A search among crystals of space group Fm-3m for a prescribed net spin moment per atom

Among 10 crystals of space group Fm-3m, we seek one with a net spin moment per atom of 0.75 μB to within 0.04 μB, calculating the net spin moment per atom with PBE in GPAW for one candidate at a time. The candidates are listed below together with their volume per atom, as obtained in earlier calculations.

```
candidate  volume per atom (Å³)
K6MnCl8                   32.51
FeNi6Pt                   11.72
La2FeCoO6                 11.58
Sr2OsGeO6                 12.09
TaFePb2O6                 13.20
Sr2CoWS6                  20.85
FeNi3                     11.24
Sr2MnFeO6                 11.58
Sr2MnCoO6                 11.45
Fe3Co                     11.62
```

The choice of candidates is guided by the observation, from earlier results for crystals of space group Fm-3m, that a larger volume per atom tends to coincide with a smaller net spin moment per atom.

The search starts with La2FeCoO6, yielding 0.50 μB.

As this falls short of the target, a crystal with a smaller volume per atom is chosen next: FeNi3, with 11.24 Å³, which gives 1.11 μB.

With the value too high, a larger volume per atom is sought, and Sr2MnCoO6 (11.45 Å³) is selected. It returns 0.57 μB.

On the basis of the results obtained and the rule guiding the search, the sought crystal is expected to have a volume per atom between 11.24 Å³ and 11.45 Å³. None of the remaining untested candidates falls within this interval, and the search therefore ends without a match after three runs. The closest result was obtained for Sr2MnCoO6, at 0.57 μB.